### Worked example: the pressure at which MgZn2SnO4 (C2/m) reaches a given band gap

We wish to know the pressure at which the band gap of MgZn2SnO4 (C2/m) comes to 1.00 eV, give or take 0.03 eV. Calculations with PBE, carried out in GPAW 26.7.0, will settle the question. Only the settings 0, 4, 8 and 12 GPa can be computed. Intermediate values are not available.

At 0 GPa the calculation gives 1.14 eV. The opening run, at an extreme setting, gave too high a value. That leaves settings on a single side. Next is 8 GPa, with a result of 0.80 eV.

A linear estimate from the last two runs puts the target at roughly 3.3 GPa. The nearest setting we can use is 4 GPa, and there the result is 0.99 eV. The run at 4 GPa, giving 0.99 eV, satisfies the condition, and the search ends after three runs.